Problem: at which biaxial strain in its plane does the mean nearest-neighbour distance of WMoSe2S2 (single layer) reach 2.441 Å, within 0.001 Å? I answer this with PBEsol calculations in GPAW. I can only carry out calculations at -0.8, 0, +0.8 and +1.6 % and at no other setting.

I start at 0 %, which gives 2.433 Å. +1.6 % is the next setting I try, because the value is too low and stretching a crystal usually moves its atoms apart. It yields 2.442 Å. This is within the tolerance, so the search ends here after two runs.